Which pressure brings the lattice parameter c of HfNb2N3 (P2/m) to 7.59 Å, within 0.01 Å? PBE calculations in VASP 6.6.1 give the answer. We can run at 0, 5, 10 and 15 GPa only.

At 0 GPa, the first run gives 7.71 Å. The value so far is too high. Since pressure usually shortens the lattice parameters, the next run uses 10 GPa, which gives 7.62 Å.

A straight line through the last two runs reaches the target at about 13.3 GPa. The nearest available setting, 15 GPa, gives 7.59 Å. With this result inside the tolerance, the search is complete.